Aim: the biaxial strain in the (100) plane that brings the band gap of Mg4Si2GeSnO12 (P1) to 2.96 eV, within 0.01 eV. Method: PBEsol in Quantum ESPRESSO. The set of settings I can compute is fixed to -1, 0, +1 and +2 %, and no other setting can be checked.

I begin with a run at +1 % and obtain 2.79 eV. The result falls short of the target. To see which way to move, I make a second run at 0 %, which gives 2.86 eV. From a straight line through the last two results, I expect the target near -1.4 %. At -1 %, the nearest setting I can use, the result is 2.96 eV. With this the target is met, and I close the search after three runs.

The following table records each of the runs above, in the order in which they were made.

\begin{tabular}{lr}
\hline
strain (\%) & band gap (eV) \\
\hline
1 & 2.79 \\
0 & 2.86 \\
-1 & 2.96 \\
\hline
\end{tabular}